### Searching crystals that contain oxygen for a wanted minimum direct gap

Here we search among 13 crystals that contain oxygen for one with a minimum direct gap of 4.99 eV, within 0.07 eV. Each candidate is calculated in turn with sX-LDA in VASP 6.6.1. We took the crystal structures as relaxed beforehand with r2SCAN.

Each candidate comes with a known mean atomic mass, as listed below.

```
candidate     structure  mean atomic mass (u)
HfSi2SnO8          Cmmm                    40
Rb2O       antifluorite                    62
LaZnPO             R-3m                    63
Ba2SnO4          I4/mmm                    65
VGa3O7              R3m                    34
Ba2SiO4          I4/mmm                    52
LiNbO3             P4mm                    30
SiGe6O8           F-43m                    39
CsNbO3             P4mm                    55
Hf2InCuO6            R3                    63
NbBiO4           Cmc2_1                    61
Si2GeSnO8          Cmmm                    31
ZnSiO3              R3m                    28
```

For crystals that contain oxygen, earlier results suggest that the minimum direct gap is mostly smaller where the mean atomic mass is higher. We let this guide the search.

Ba2SiO4 goes first, with a minimum direct gap of 4.47 eV. To bring the result up, we choose HfSi2SnO8, whose mean atomic mass is lower at 40 u. The calculation gives 4.55 eV. Since this falls short, the next candidate should have a lower mean atomic mass. We take VGa3O7, with 34 u, and get 4.99 eV. With 4.99 eV, VGa3O7 meets the target of 4.99 eV, and the search ends after three runs.